Question: which of 8 films with (11-20) faces that contain arsenic has an ionisation energy of 5.51 eV, within 0.03 eV? Method: PBEsol in VASP, one candidate per run.

For each candidate, the mean nearest-neighbour distance is known from earlier calculations. The values follow.

| candidate | crystal structure | film | mean nearest-neighbour distance (Å) |
|---|---|---|---|
| B5SbAs4(11-20) | R3m | 6.9 Å | 2.05 |
| Al3Ga2As3P2(11-20) | R3m | 5.9 Å | 2.39 |
| In3AsPN(11-20) | P3m1 | 6.0 Å | 2.34 |
| KMgAs(11-20) | P6_3mc | 4.5 Å | 2.70 |
| Ga2SbAs(11-20) | R3m | 4.2 Å | 2.46 |
| RbAsF6(11-20) | R-3 | 11.4 Å | 1.91 |
| Al2In3Sb4As(11-20) | R3m | 6.7 Å | 2.68 |
| AlAs(11-20) | wurtzite | 10.0 Å | 2.44 |

The choice is guided by earlier results for films with (11-20) faces that contain arsenic. In these, a larger mean nearest-neighbour distance mostly comes with a lower ionisation energy.

1. The first candidate is In3AsPN(11-20). Its ionisation energy comes out at 4.95 eV.
2. This is too low. A crystal with a smaller mean nearest-neighbour distance is next: B5SbAs4(11-20), with 2.05 Å. It gives 5.12 eV.
3. Below the target. The search turns to RbAsF6(11-20), whose mean nearest-neighbour distance is 1.91 Å, a smaller value. Its result is 9.39 eV.

Search closed without a match after three runs. The results so far and the search rule put the wanted mean nearest-neighbour distance between 1.91 Å and 2.05 Å. No untried candidate has a mean nearest-neighbour distance in that interval. The closest result was that of B5SbAs4(11-20), at 5.12 eV.